At which isotropic strain does the volume per atom of Zr (hcp) reach 26.40 Å³, within 0.20 Å³? This was determined by r2SCAN calculations in the unnamed plane-wave code. Runs can be carried out at -0.77, 0, +0.89, +1.25, +4.03 and +5.33 % and at no other settings.

A first calculation at 0 % gives a value of 23.51 Å³.

The result up to this point is too low. Given that a stretched lattice has more volume per atom, the setting +4.03 % is taken next, and it gives 26.47 Å³. As this lies within the tolerance around the target value, 26.40 Å³, the search stops here after two runs.